Tuning the mean nearest-neighbour distance of CrN (I4/mmm) by pressure

This search concerned the pressure needed for CrN (I4/mmm) to reach a mean nearest-neighbour distance of 2.0198 Å, within 0.0010 Å. The mean nearest-neighbour distance was calculated with PBEsol, using GPAW. Only the settings 0, 2.5, 5 and 10 GPa were available for the runs.

Starting at 2.5 GPa, the first result was 2.0260 Å.

At this stage the result was too high. It is known that pressure usually brings the atoms closer together, so the search moved to 5 GPa. There the value was 2.0203 Å. This met the target within the tolerance, which concluded the search.